Among 8 crystals of space group R3, we search for a lattice parameter a of 6.41 Å, with a tolerance of 0.05 Å. The lattice parameter a is calculated for one candidate after another, with optPBE-vdW in VASP.

The table below gives the known mean atomic mass of every candidate.

| candidate | mean atomic mass (u) |
|---|---|
| SiBPN4 | 18.0 |
| Zr3SeS5 | 57.0 |
| Ti3SeS5 | 42.5 |
| Sn3SeS5 | 66.2 |
| Hf3SeS5 | 86.1 |
| Mg2GeSnO6 | 33.6 |
| SnPb3O6 | 83.6 |
| Nb3SeS5 | 57.6 |

I used a trend from earlier results for crystals of space group R3. In these, a higher mean atomic mass mostly comes with a larger lattice parameter a.

The first candidate is SiBPN4. Its lattice parameter a comes out as 4.61 Å. That value is too low. We move to a higher mean atomic mass and take SnPb3O6, whose mean atomic mass is 83.6 u. The result is 5.73 Å. Since the result is too low, we look for a higher mean atomic mass. Hf3SeS5 has 86.1 u. Its result is 6.36 Å. That matches the target of 6.41 Å within the tolerance. The search ends with this crystal.